Selecting from films with (11-20) faces that contain carbon by minimum direct gap

This search covers 9 films with (11-20) faces that contain carbon, and the aim is a minimum direct gap of 0.529 eV within 0.020 eV. Candidates are calculated one by one with PBEsol in VASP.

Listed below is the mean nearest-neighbour distance of every candidate, as obtained in earlier calculations.

| candidate | crystal structure | film | mean nearest-neighbour distance (Å) |
|---|---|---|---|
| Ga4C3(11-20) | R-3m | 6.7 Å | 1.9515 |
| TiSiC2(11-20) | P3m1 | 4.9 Å | 1.8680 |
| Rb4PdPtC4(11-20) | P-3m1 | 8.0 Å | 2.0772 |
| MgSnCS(11-20) | R3m | 3.8 Å | 2.1344 |
| Si3PbC4(11-20) | P3m1 | 6.5 Å | 1.8189 |
| HfSiC2(11-20) | P3m1 | 8.3 Å | 1.9386 |
| Si2GeC(11-20) | R3m | 3.5 Å | 1.9375 |
| VInC2(11-20) | R3m | 10.2 Å | 1.9220 |
| ScAlTeC(11-20) | R3m | 3.8 Å | 2.2028 |

For films with (11-20) faces that contain carbon, earlier results point to a link: a larger mean nearest-neighbour distance usually comes with a larger minimum direct gap. The search uses this as a guide. For MgSnCS(11-20), the first candidate, the minimum direct gap comes out as 0.978 eV. Since the result is above the target, the next candidate has a smaller mean nearest-neighbour distance. The choice is Ga4C3(11-20) (1.9515 Å), which gives 0.795 eV. The value lies above the target, so the search turns to a smaller mean nearest-neighbour distance and takes TiSiC2(11-20), at 1.8680 Å. This gives 0.537 eV. With this result, the crystal sought has been found.